### Screening of crystals of space group P6_3mc for a given band gap

Target: band gap of 1.82 eV (tolerance 0.04 eV). Candidates: 10 crystals of space group P6_3mc. Method: PBE, CP2K, one candidate per run. Each candidate is listed with its known mean atomic mass.

| candidate | mean atomic mass (u) |
|---|---|
| CdS | 72.2 |
| La7Ir3 | 154.9 |
| HgS | 116.3 |
| Mg2Sn3O8 | 41.0 |
| VGaGe2 | 66.5 |
| ZnCdTe2 | 108.2 |
| WN | 98.9 |
| TaBC2 | 53.9 |
| GaInBiI | 130.1 |
| VInC2 | 47.4 |

Trend used for selection, valid for crystals of space group P6_3mc: a higher mean atomic mass usually goes with a smaller band gap, according to earlier results. First calculated: TaBC2, with a band gap of 0.31 eV. Since the value is below the target, Mg2Sn3O8 is chosen for its lower mean atomic mass (41.0 u). Result: 1.80 eV. This crystal fits the search, which ends after two runs.